Which of 10 crystals of space group I4/mmm has an elastic constant C13 of 147.66 GPa, within 4.00 GPa? We calculate the elastic constant C13 for one candidate at a time, with PBEsol in the unnamed plane-wave code. Earlier calculations give the formation energy of each candidate. The table lists them.

\begin{tabular}{lr}
\hline
candidate & formation energy (eV/atom) \\
\hline
Li5BrCl4 & -1.8367 \\
Cr2Ga & -0.0617 \\
TaPd2 & -0.4652 \\
V4Pd5 & -0.2041 \\
Ti2GaCu & -0.3318 \\
Al2Pt & -0.7213 \\
Cu2PtRh & 0.0309 \\
NbAl5Pt2 & -0.6348 \\
V8Au & -0.0633 \\
V7Ru & -0.1799 \\
\hline
\end{tabular}

The choice follows a trend from earlier results for crystals of space group I4/mmm: a higher formation energy mostly comes with a higher elastic constant C13.

The first candidate is NbAl5Pt2. Its elastic constant C13 comes out as 118.32 GPa.

Below the target. Next comes Ti2GaCu, with a higher formation energy of −0.3318 eV/atom. It gives 126.96 GPa.

This is too low. So we pick a crystal with a higher formation energy: V8Au, with −0.0633 eV/atom. It gives 151.64 GPa.

That matches the target of 147.66 GPa, and we stop here after three runs.